### Screening crystals that contain sulfur for a target effective hole mass

Out of 12 crystals that contain sulfur, I want one whose effective hole mass comes to 0.7 mₑ within 0.1 mₑ. The calculations use r2SCAN+D3(BJ) in the unnamed plane-wave code, and I do them for one candidate at a time.

For each candidate, the minimum direct gap is known from earlier calculations:

\begin{tabular}{lr}
\hline
candidate & minimum direct gap (eV) \\
\hline
Al2Bi2Te3S3 (Pm) & 0.78 \\
Zn4Cd4SeS7 (P3m1) & 1.75 \\
In2SeS (R3m) & 1.01 \\
AlGa2In3Se3S3 (Cm) & 1.28 \\
Sn2SeS3 (C2/m) & 1.42 \\
Mg6Se5S (R3) & 3.50 \\
H2C9S2I2N2 (P-1) & 1.61 \\
Sb6Te4Se4S (Cm) & 0.38 \\
Bi4Te4SeS (P2/m) & 0.58 \\
NbInS4 (I-4) & 1.56 \\
ZrSnSe2S2 (P3m1) & 1.57 \\
AuBS2 (I-42d) & 2.07 \\
\hline
\end{tabular}

Earlier results for crystals that contain sulfur show that those with a larger minimum direct gap mostly have a larger effective hole mass. I used this to guide the choice.

Starting with ZrSnSe2S2, I obtain an effective hole mass of 0.4 mₑ. Since the result is below the target, I picked a crystal with a larger minimum direct gap: Zn4Cd4SeS7, at 1.75 eV. It gives 0.5 mₑ. Below the target, so next comes AuBS2, whose minimum direct gap is larger at 2.07 eV. It gives 0.6 mₑ. This is the crystal I was looking for, so the search ends here.